Search for the biaxial strain in the (0001) plane that gives AlGaB2N4 (P3m1) the wanted minimum direct gap

At which biaxial strain in the (0001) plane does the minimum direct gap of AlGaB2N4 (P3m1) reach 1.429 eV, within 0.070 eV? This was determined with PBEsol calculations in Quantum ESPRESSO. Only the settings -4.5, -3, -1.5 and 0 % were accessible in the calculations.

A value of 2.868 eV is obtained in the first run, at 0 %.

At the outermost setting the value already exceeded the target, which leaves settings on one side only. Of these, −3 % is run next, with a result of 2.023 eV.

A straight line through the last two runs reaches the target at about −5.1 %. The nearest available setting is −4.5 %, which gives 1.468 eV.

The result meets the target of 1.429 eV within the tolerance, which ends the search.